Among 11 crystals that contain lanthanum, I wanted to find one with a band gap of 3.293 eV, allowing 0.200 eV. Rather than calculating all of them, I computed the band gap with PBE in Quantum ESPRESSO for one candidate after another.

I begin with the formation energy of the candidates, known from earlier calculations and given in the table below.

```
candidate	formation energy (eV/atom)
La2ScAlO6 (R-3)	-3.38
NaLaGa8 (C2/m)	-0.33
RbLaZrHfO6 (Cm)	-3.22
La4HfTi3O14 (R-3m)	-3.36
LaIrSi3 (I4mm)	-0.85
La3In (Fm-3m)	-0.16
LaIn2BO6 (R32)	-1.92
LaMg2TaO6 (C2/m)	-2.83
LaScAl2O6 (R32)	-3.17
LaIrGe (I4_1md)	-0.83
La2TiFeO6 (P4/mmm)	-2.79
```

Earlier results for crystals that contain lanthanum show that those with a higher formation energy mostly have a smaller band gap. I use this to guide the choice of the next candidate.

1. The first candidate is LaIrSi3, with a band gap of 0.000 eV.
2. The result is below the target. Moving to a lower formation energy, I took RbLaZrHfO6, at −3.22 eV/atom, which gives 3.252 eV.

This crystal is the one sought, and two runs were enough to find it.